This search goes through 14 crystals of space group C2/m looking for a transverse speed of sound of 2.1 km/s (tolerance 0.1 km/s). Each candidate is calculated on its own, using PET-OMat-S in UPET 0.3.1.

We already have the mean atomic mass for all candidates, listed here:

```
candidate   mean atomic mass (u)
LiPSe2                      49.0
TaCo5                       79.3
Li3InCo2O6                  29.1
Zr2HfVN4                    58.5
MnPbS2                      81.6
Pb5TeS4                    129.2
TaNbC2                      74.5
Fe3Ni2Pt                    80.0
Sr3Ru2S7                    57.5
Co3Ni2Si10                  38.3
MnGeS2                      47.9
MnSnS2                      59.4
Pb4Te2SeS                  149.4
Ni7RuSi4                    52.0
```

Earlier results for crystals of space group C2/m show that those with a higher mean atomic mass mostly have a lower transverse speed of sound, which helps pick the next candidate.

MnGeS2 goes first and gives 2.9 km/s.

Since the value exceeds the target, the next candidate is MnPbS2, whose mean atomic mass is higher at 81.6 u. Its result is 2.1 km/s.

This one fits 2.1 km/s within the tolerance, so the search ends here after two runs.